## Locating a crystal of specified ionisation energy among films with (010) faces that contain phosphorus

Candidates are drawn from 11 films with (010) faces that contain phosphorus, and for each in turn the ionisation energy is calculated with PBE in GPAW. The aim is a value of 5.806 eV, within 0.040 eV. Structural relaxation had been carried out earlier with PBEsol.

The band gap of each candidate is known from earlier calculations and is listed below.

```
candidate         crystal structure    film  band gap (eV)
Al2GaP3(010)                   Imm2  17.4 Å           1.16
In4SbAsP2(010)                   Cm  10.7 Å           0.86
Al2GaAsP2(010)                 Imm2  11.7 Å           1.02
Al3Ga2As2P3(010)                 Cm   7.8 Å           1.20
AlB3As2P2(010)                   Cm   3.4 Å           1.35
AlInAsP(010)                     Pm  10.2 Å           0.89
Al3GaP4(010)                     Cm   7.7 Å           1.88
GaInAsP(010)                     Cm  10.2 Å           0.96
Al6Sb3AsP2(010)                  Cm  18.6 Å           0.41
In3Sb2P(010)                   Imm2  20.1 Å           0.22
Al3AsP2(010)                   Imm2  17.6 Å           0.96
```

For films with (010) faces that contain phosphorus, earlier calculations indicate that the ionisation energy is mostly higher where the band gap is larger. The selection of candidates follows this trend.

The first candidate is AlB3As2P2(010), with an ionisation energy of 5.472 eV. The value lies below the target, so Al3GaP4(010), whose band gap of 1.88 eV is larger, is calculated next, giving 5.804 eV. The result falls within the tolerance of the target, so this is the crystal being sought.